At which pressure does the linear thermal expansion coefficient at 300 K of TiC (rock salt) come to 4.4 ×10⁻⁶/K, within 0.1 ×10⁻⁶/K? Calculations with PBEsol in VASP answer this. No values are stored for settings other than 0, 3, 6 and 12 GPa.

At 0 GPa, the starting run gives 5.5 ×10⁻⁶/K. A first run at the edge of the range gave a value that was too high. Because settings remain on one side only, 3 GPa is tried next. It gives 5.2 ×10⁻⁶/K.

Drawing a straight line through the last two results puts the target near 11.0 GPa. The closest setting on offer, 12 GPa, gives 4.4 ×10⁻⁶/K. With the target of 4.4 ×10⁻⁶/K met within the tolerance, the search ends.